For NaLiC2 (C2/c), which biaxial strain in the (001) plane gives an in-plane stress of 0.4 GPa within 0.1 GPa? Calculations with PBE in VASP 6.6.1 answer this. Runs are possible at -1.5, -0.75, +0.75 and +1.5 % only.

The first run is at +1.5 %. It gives 0.8 GPa. It is known that more stretching needs more tensile stress. The value is too high, so +0.75 % is the next setting. It gives 0.4 GPa. The result is close enough to 0.4 GPa. The search ends here, after two runs.